The task is to find the strain along [001] under uniaxial stress at which RuB2 (Pmmn) has a volume per atom of 8.890 Å³, to within 0.008 Å³. The calculations use PBEsol in the unnamed plane-wave code. Our choice is restricted to -1, 0, +1 and +2 %, because these are the only settings at which a run can be done.

At 0 %, the starting point, the result is 8.841 Å³.

At this point the value is too low. Recall that stretching a crystal usually gives it more volume. Following this, we move to +1 %, which gives 8.892 Å³.

This matches the target of 8.890 Å³ within the tolerance, so the search stops after two runs.

An interpolation between the runs puts exactly 8.890 Å³ at roughly +0.96 %.